This record addresses the following question: at which biaxial strain in the (001) plane does the volume per atom of PbTe (NiAs type) reach 34.43 Å³, within 0.10 Å³? The answer is determined by calculations with optB88-vdW in SIESTA. Results exist for the settings -4.5, -3, -1.5 and 0 % only. Intermediate settings were not computed.

The search begins at 0 %, where the result is 36.36 Å³. As stretching a crystal usually gives it more volume, and the value obtained so far was too high, the search continued with -1.5 %. The result was 35.72 Å³. A linear estimate from the last two results places the target near -4.5 %. The closest setting, -4.5 %, gives 34.45 Å³. As the result falls within the tolerance, the search is complete.